This section determines the pressure at which WMoSe2S2 (R3m) has a lattice parameter c of 37.46 Å, to within 0.06 Å, using CHGNet 0.3.0+D3(BJ) calculations in the chgnet package. I could run the calculations only at the following settings: 0, 1, 2 and 3 GPa.

The starting point was 3 GPa, where the value came out as 36.20 Å.

The last result was too low, and because pressure usually shortens the lattice parameters, the following run used 1 GPa. It returned 36.99 Å.

A straight line through the last two runs reaches the target at about -0.2 GPa. The nearest available setting is 0 GPa, and it gave 37.45 Å.

Since this value lies within the tolerance, no further runs were needed, and the search took three runs in total.

The table below collects each of these runs in chronological order.

```
pressure (GPa),c (Å)
3,36.20
1,36.99
0,37.45
```